## The pressure required for a chosen volume per atom in CsPbBr3 (cubic perovskite)

The task is to find the pressure that puts the volume per atom of CsPbBr3 (cubic perovskite) at 39.860 Å³, with a tolerance of 0.200 Å³. We calculate with PBE, using VASP 6.6.1. The available settings are 0, 0.5, 1 and 2 GPa. There are no runs at any other setting.

The first run is at 0 GPa and gives 43.409 Å³.
We know that pressure lowers the volume per atom. With the current value too high, that points to 1 GPa, and the run there gives 41.378 Å³.
On a straight line through the last two results, the target sits at about 1.75 GPa. At 2 GPa, the nearest setting, we get 39.770 Å³.
That meets the target of 39.860 Å³ within the tolerance, which ends the search.